### Si4Ge3Sn3 (Imm2): solving for the biaxial strain in the (001) plane that yields a given volume per atom

At what biaxial strain in the (001) plane does Si4Ge3Sn3 (Imm2) reach a volume per atom of 25.28 Å³, to within 0.04 Å³? To find out, we run PBE calculations in VASP at several settings. You can choose from -1.5, -0.75, 0, +0.75 and +1.5 %. Other settings cannot be run.

At 0 %, the first calculation comes out at 25.71 Å³. So far the value is too high, and stretching a crystal usually gives it more volume. That points to -0.75 % as the next setting, and it gives 25.48 Å³. The last two results, joined by a straight line, point to about -1.40 %. Running at the nearest available setting, -1.5 %, gives 25.27 Å³. This is within the tolerance of the target, so the search stops here.